We want the lattice parameter c of B4SbAsP2 (Pmm2) to be 4.856 Å, within 0.003 Å, and vary the share of Sb replaced by Bi to get there. The calculations use r2SCAN in GPAW. The calculations are limited to 0, 33.3, 66.7 and 100 %, and no other settings are possible.

At 0 % the result is 4.791 Å. First run: extreme setting, value too low. Only the settings on one side remain, so 33.3 % comes next. Result: 4.811 Å. The last step went the right way but not far enough, so the next run is at 66.7 %, further on. It gives 4.832 Å. The change went the right way, so we go on to 100 %. The result is 4.854 Å. With this, the target 4.856 Å is met within the tolerance. The search is complete.